Looking through crystals of space group P-6m2 for a given density

Among 11 crystals of space group P-6m2, which one reaches a density of 10.3 g/cm³, to within 0.2 g/cm³? Candidates are calculated one by one with PBEsol in GPAW. The mean atomic mass of each candidate is already known and is listed below.

```
candidate   mean atomic mass (u)
Ti7NbS8                    42.78
AlRh3                      83.93
WMo2N3                     69.63
CrMoB4                     31.86
Co3Ge2                     64.41
Ti4InSnC2                  56.13
Mg2AlGaAu4                116.65
Co2AsP                     55.94
Li3Ga2Ag3                  60.48
Ru3Mo                      99.79
AlAgAu4                   153.79
```

Among crystals of space group P-6m2, the mean atomic mass and the density have mostly risen together in earlier results: where the mean atomic mass is higher, the density is usually higher. The search uses this as a guide.

1. I start with Co3Ge2, which gives 8.5 g/cm³.
2. The value falls short, so I move to AlRh3, where the mean atomic mass is higher (83.93 u). It gives 10.2 g/cm³.

The search is complete after two runs, since this crystal is the one that was looked for.